## Search over biaxial strain in its plane for a target minimum direct gap of HfS2 (single layer)

Calculations with HSE06@PBE, performed in GPAW, were used to establish at which biaxial strain in its plane the minimum direct gap of HfS2 (single layer) came to 3.216 eV within a tolerance of 0.005 eV. These calculations were performed on structures relaxed in advance with r2SCAN. No settings other than -1.5, 0, +1.5 and +3 % could be used for the runs.

The first run, at −1.5 %, gave 3.145 eV. Since the first run already lay at an end of the range and fell below the target, the remaining choices lay on a single side. The search moved to 0 %, where the result was 3.184 eV. From a linear estimate based on the last two runs, the target was expected at about +1.2 %. The next run, at +1.5 %, gave 3.217 eV. This met the target of 3.216 eV within the tolerance, and no further runs were made.